Target: a substitution energy of 5.52 eV, tolerance 0.10 eV, among 13 germanium-doped crystals. The calculations use PBEsol in VASP and treat one candidate at a time.

Each candidate already has a calculated change in volume per atom. The values are these:

<table>
<tr><th>candidate</th><th>crystal structure</th><th>defect</th><th>change in volume (%)</th></tr>
<tr><td>AlGaAsP</td><td>R3m</td><td>Ge-doped, cell of 28 atoms</td><td>0.344</td></tr>
<tr><td>Sr4As2O</td><td>I4/mmm</td><td>Ge-doped, cell of 35 atoms</td><td>0.482</td></tr>
<tr><td>ZrTiCN</td><td>R3m</td><td>Ge-doped, cell of 32 atoms</td><td>3.562</td></tr>
<tr><td>AlGaAg2O4</td><td>P-3m1</td><td>Ge-doped, cell of 32 atoms</td><td>0.966</td></tr>
<tr><td>AlCuO2</td><td>R-3m</td><td>Ge-doped, +0.8% biaxial strain in the (0001) plane, cell of 28 atoms</td><td>1.622</td></tr>
<tr><td>Ba3SrSi8</td><td>C2/m</td><td>Ge-doped, cell of 36 atoms</td><td>0.467</td></tr>
<tr><td>Al2SbP</td><td>R3m</td><td>Ge-doped, cell of 28 atoms</td><td>-1.985</td></tr>
<tr><td>CaAl2</td><td>cubic Laves</td><td>Ge-doped, cell of 24 atoms</td><td>-0.587</td></tr>
<tr><td>V3Si</td><td>Pm-3n</td><td>Ge-doped, cell of 32 atoms</td><td>0.463</td></tr>
<tr><td>K2Sn2O3</td><td>I2_13</td><td>Ge-doped, cell of 28 atoms</td><td>-1.240</td></tr>
<tr><td>CoSi2</td><td>I4/mmm</td><td>Ge-doped, +1% biaxial strain in the (001) plane, cell of 24 atoms</td><td>0.610</td></tr>
<tr><td>Hf3Si3N8</td><td>C2</td><td>Ge-doped, cell of 28 atoms</td><td>1.260</td></tr>
<tr><td>Al2GaIn2N5</td><td>R3m</td><td>Ge-doped, cell of 30 atoms</td><td>-1.548</td></tr>
</table>

Earlier results on germanium-doped crystals guide the selection. Where the change in volume per atom is larger, the substitution energy is mostly higher as well. The first candidate is Ge-doped AlGaAsP, with a substitution energy of 1.74 eV. The value is too low. Next comes Ge-doped AlCuO2, with a larger change in volume per atom of 1.622 %, and it gives 5.50 eV. That is within the tolerance, so this crystal is the one sought. The search stops here.